The aim is to find, among 11 crystals that contain silicon, one whose effective hole mass comes to 0.59 mₑ, within 0.02 mₑ. I ran r2SCAN+SOC in the unnamed code for one candidate at a time. For reference, this table shows the band gap of each candidate from earlier calculations.

| candidate | structure | band gap (eV) |
|---|---|---|
| ZnCu2SiSeS3 | Cm | 1.4 |
| ZnSiSbAs | I2_12_12_1 | 0.5 |
| Si5SnC6 | P3m1 | 1.2 |
| MgZnSi2Sb2As2 | C2 | 0.6 |
| Cd2SiGeAs2P2 | C2 | 1.2 |
| Si11Ge | P3m1 | 0.7 |
| CdAg2SiTe4 | I-42m | 0.4 |
| Cd2SiGeP4 | I-4 | 1.6 |
| CaCu2SiSeS3 | Cm | 1.8 |
| Si5GeC6 | P3m1 | 2.1 |
| Cd2SiGeAs4 | I-4 | 0.5 |

Among crystals that contain silicon, the earlier calculations mostly pair a larger band gap with a larger effective hole mass. I applied this rule only to crystals that contain silicon when choosing the next candidate.

The search began with MgZnSi2Sb2As2, which gave an effective hole mass of 0.16 mₑ. That is too low, so I moved to a crystal with a larger band gap: Cd2SiGeP4, at 1.6 eV. It gave 0.27 mₑ. Since the result was too low, the next candidate needed a larger band gap. I chose Si5GeC6, with 2.1 eV, and got 0.59 mₑ. This crystal is the one I was looking for, so the search ends here.